### Tuning the maximum zone-centre phonon frequency without LO shift of LaAs (rock salt) by biaxial strain in the (001) plane

This search aimed to find the biaxial strain in the (001) plane that brings the maximum zone-centre phonon frequency without LO shift of LaAs (rock salt) to 159 cm⁻¹, within 2 cm⁻¹. All runs used PBEsol in GPAW. Runs were only possible at -3, -2, -1 and 0 %.

The first run, at 0 %, gave 130 cm⁻¹. After the first run at the end of the range gave too low a value, the only settings left were on one side of it. We ran -1 % next. The result was 141 cm⁻¹. A linear estimate from the last two runs gave about -2.6 %. At -3 %, the nearest available setting, the result was 164 cm⁻¹. The target was bracketed by -3 % and -1 %. We ran -2 % next, between the two, and obtained 152 cm⁻¹. Neither -3 % nor -2 % gave a result within the tolerance, although 159 cm⁻¹ lay between their results and no setting exists between them. The nearer one was -3 %, at 164 cm⁻¹. Interpolating linearly gave roughly -2.6 % for the target.